Finding the pressure that gives Co3PtSi2Ge2 (Pm) the volume per atom we want

We want the pressure at which the volume per atom of Co3PtSi2Ge2 (Pm) reaches 12.9 Å³, within 0.1 Å³, and we find it with PBEsol calculations in Quantum ESPRESSO 7.5. The settings we can actually compute are 0, 3, 6 and 12 GPa, and that is the full list.

At 12 GPa, our first calculation gives 12.2 Å³. Right now we are too low. Here the physics helps: pressure lowers the volume per atom. That points us to 6 GPa, which gives 12.5 Å³. Fitting a straight line to the last two results, we land at roughly -2.0 GPa. The closest setting is 0 GPa, and there we get 12.9 Å³. Close enough: the result sits within the tolerance, so the search ends here.

Here are all the runs we just went through, in the order we made them.

```
pressure (GPa),volume per atom (Å³)
12,12.2
6,12.5
0,12.9
```